Looking through sheets that contain zirconium for a given in-plane Young's modulus

The question is which of 13 sheets that contain zirconium has an in-plane Young's modulus of 45.75 N/m, within 2.00 N/m. We calculate the in-plane Young's modulus with PET-OMat-S in UPET 0.3.1, one candidate at a time. So before starting, here is the mean nearest-neighbour distance of each candidate, as found in earlier calculations.

```json
[
  {"candidate": "ZrO2", "mean nearest-neighbour distance (Å)": 2.126},
  {"candidate": "ZrTe2", "mean nearest-neighbour distance (Å)": 2.932},
  {"candidate": "ZrHfTa2Se8", "mean nearest-neighbour distance (Å)": 2.630},
  {"candidate": "ZrS3", "mean nearest-neighbour distance (Å)": 2.346},
  {"candidate": "ZrSnSe4", "mean nearest-neighbour distance (Å)": 2.714},
  {"candidate": "ZrPtSe4", "mean nearest-neighbour distance (Å)": 2.576},
  {"candidate": "ZrW2MoSe8", "mean nearest-neighbour distance (Å)": 2.571},
  {"candidate": "ZrWSe4", "mean nearest-neighbour distance (Å)": 2.590},
  {"candidate": "ZrSnS4", "mean nearest-neighbour distance (Å)": 2.574},
  {"candidate": "ZrTiS6", "mean nearest-neighbour distance (Å)": 2.301},
  {"candidate": "ZrSnTe4", "mean nearest-neighbour distance (Å)": 2.926},
  {"candidate": "ZrSe2", "mean nearest-neighbour distance (Å)": 2.706},
  {"candidate": "ZrSn3SeS7", "mean nearest-neighbour distance (Å)": 2.572}
]
```

The choice is guided by earlier results for sheets that contain zirconium, in which a larger mean nearest-neighbour distance mostly came with a lower in-plane Young's modulus.

1. First we calculate ZrSnTe4. The result is 27.63 N/m.
2. We're under the target, so the next candidate should have a smaller mean nearest-neighbour distance. ZrSnSe4 has 2.714 Å, and it comes out at 45.97 N/m.

So this crystal is the match, and the search ends after two runs.